Search among 13 crystals that contain tin for a band gap of 3.115 eV, within 0.100 eV. Each candidate is calculated separately with HSE06, using VASP 6.6.1. Before these calculations, the structures were relaxed with PBE.

The table below gives the known mean atomic mass of each candidate.

| candidate | mean atomic mass (u) |
|---|---|
| ZnSnTeSe (R3m) | 97.7 |
| MgCdSn2O6 (R3) | 47.0 |
| Ba3Ti2SnO9 (P4/mmm) | 51.4 |
| HfGe2SnO6 (P4/mmm) | 53.8 |
| GeSnSeS (Pm) | 75.6 |
| Zr2GeSnO8 (I-42m) | 41.8 |
| SiGe2Sn3O12 (P2) | 40.1 |
| Ge2Sn2TeSe3 (Cm) | 93.4 |
| CdSn2S3 (P-3m1) | 74.3 |
| Si4SnC5 (Cm) | 29.1 |
| Sn2PbSe3 (P-3m1) | 113.6 |
| Tl2SnAs2S6 (P-3) | 79.1 |
| TiSi2SnO8 (Pmmm) | 29.2 |

Within crystals that contain tin, earlier results show that candidates with a higher mean atomic mass mostly have a smaller band gap. The next candidate is chosen accordingly.

Zr2GeSnO8 is calculated first and gives 3.852 eV.

The last result is too high, so the next candidate has a higher mean atomic mass: HfGe2SnO6, with 53.8 u. It gives 2.560 eV.

Linear estimate: mean atomic mass about 48.6 u. Nearest remaining candidate: MgCdSn2O6, 47.0 u. Result: 3.225 eV.

From the last two results, a straight line places the target near a mean atomic mass of 48.1 u. Nearest among those left: Ba3Ti2SnO9 (51.4 u). Result: 3.101 eV.

The tolerance is met, and the search ends with this crystal.